Searching crystals that contain gallium for a target bulk modulus

Question: which of 13 crystals that contain gallium reaches a bulk modulus of 131 GPa, within 4 GPa? Candidates are taken one by one and calculated with PET-MAD-S 1.6 in UPET.

The volume per atom of each candidate is known from earlier calculations:

```
candidate              volume per atom (Å³)
GaInS2 (P4/mmm)                        20.2
GaCuTeS (Amm2)                         23.0
Al2Ga3InAs2N4 (P1)                     14.8
AlGa5Sb5P (Cm)                         27.4
Ga3InSb2As2 (Fmm2)                     27.1
AlGaIn4Sb3As3 (Cm)                     29.6
La2Al3Ga3Pd3Pt (P3m1)                  18.4
AlGaSbP (P3m1)                         24.8
Al3GaSb2AsP (Pm)                       25.3
GaAuAsP (R3m)                          22.0
AlGa4Bi5 (I-4)                         32.2
ScAl2GaN4 (P2/m)                        9.3
AlGa5P2N4 (P3m1)                       13.8
```

For crystals that contain gallium, earlier results suggest that volume per atom and bulk modulus move in opposite directions: a larger volume per atom usually means a lower bulk modulus. This is how the candidates are chosen.

For Al3GaSb2AsP, the first candidate, the result is 61 GPa. That is below the target, so the next candidate has a smaller volume per atom: La2Al3Ga3Pd3Pt, at 18.4 Å³. It gives 99 GPa. Through the last two results a straight line suggests a volume per atom near 12.6 Å³. AlGa5P2N4, at 13.8 Å³, is the nearest of the remaining candidates and gives 139 GPa. From the last two results, a straight line meets the target at a volume per atom of roughly 14.7 Å³. Among those left, Al2Ga3InAs2N4 is nearest with 14.8 Å³, and its result is 131 GPa. This crystal is the one that was looked for, so the search stops here.